We want the strain along [0001] under uniaxial stress that brings the volume per atom of Sc3InO6 (R3) to 12.235 Å³. A deviation of up to 0.010 Å³ is accepted. The runs use MACE-MPA-0, in MACE. Only a fixed set of settings is allowed: -3.6, -2.4, -1.2 and 0 %.

We start at 0 %. The result is 12.310 Å³. The current value is too high. It is known that stretching a crystal usually gives it more volume. This points towards -2.4 %, which gives 12.159 Å³. Fit a straight line to the last two points. It meets the target at about -1.2 %. So the next run is at -1.2 %, the nearest setting, and gives 12.235 Å³. That is close enough to 12.235 Å³. The search stops after three runs.